This search covers 13 crystals of 5 elements. The target is an elastic constant C13 of 23.3 GPa, within 5.0 GPa, and each candidate gets its own MACE-MPA-0 run in MACE. We already have the volume per atom of every candidate from earlier calculations. The table shows them.

| candidate | volume per atom (Å³) |
|---|---|
| Al2Ga3InP3N3 (P31m) | 15.998 |
| ZrHfGeSnO8 (I-4) | 11.275 |
| NaLi3Nb2Sb2O12 (R3) | 11.265 |
| HfTa2NbCo6Ge2 (P3m1) | 13.376 |
| LiCdAgSiS4 (I-4) | 22.007 |
| LiTaNbAgO6 (R3) | 12.040 |
| ZrHfTiGeO8 (I-4) | 10.898 |
| RbYb2TlSe2S2 (R3m) | 27.941 |
| YSc3Ga3In2P9 (P31m) | 19.148 |
| GaFeSbAsO6 (R3) | 13.687 |
| ZrHfTiSiO8 (I-4m2) | 11.906 |
| TiTa2RuPb4O12 (I4/mmm) | 13.325 |
| Ti2MnAl2FePt2 (P-4m2) | 13.825 |

In crystals of 5 elements, a lower elastic constant C13 mostly goes with a larger volume per atom, according to earlier results. This guides the search.

The search begins with ZrHfTiSiO8. The result is 140.1 GPa. Too high. Next is RbYb2TlSe2S2, whose volume per atom is larger, at 27.941 Å³. The result is 22.5 GPa. The result meets the target of 23.3 GPa, so this is our crystal.